**Bulk modulus across crystals of two elements**

There are 13 crystals of two elements to choose from. We want one whose bulk modulus is 23.8 GPa, to within 3.0 GPa. The bulk modulus is calculated for each candidate in turn, with VASP at the r2SCAN+D3(BJ) level.

Earlier calculations give the volume per atom of each candidate. The table below lists them.

```
candidate	structure	volume per atom (Å³)
SiO2	CdI2 type	9.3
RuSe2	CdI2 type	19.3
HgSe	Pnma	27.4
RuSe2	Pa-3	17.5
CdSe	NiAs type	22.9
RbBi2	cubic Laves	36.5
WSe2	P6_3/mmc	20.5
PdTe2	CdI2 type	24.3
Ba2Si	antifluorite	42.4
HSe	P4_12_12	18.2
HgF	I4/mmm	18.0
SnTe2	R-3m	31.9
SnS2	R-3m	23.0
```

In earlier results for crystals of two elements, candidates whose volume per atom is larger mostly have a bulk modulus that is lower. We rely on this when choosing.

Candidate 1 is CdSe. It gives 73.4 GPa.

Above target. The next choice is SnTe2, with a larger volume per atom of 31.9 Å³. Its result is 31.1 GPa.

A straight line through the last two points hits the target near a volume per atom of 33.5 Å³. The best remaining match is RbBi2, at 36.5 Å³. Its result is 33.2 GPa.

The result for RbBi2 moved away from the target, against the rule of thumb. So the volume per atom is not all that matters. Since the value is too high, we look for a larger volume per atom. Ba2Si has 42.4 Å³. It gives 23.4 GPa.

This crystal meets the target of 23.8 GPa within the tolerance. We stop here, after four runs.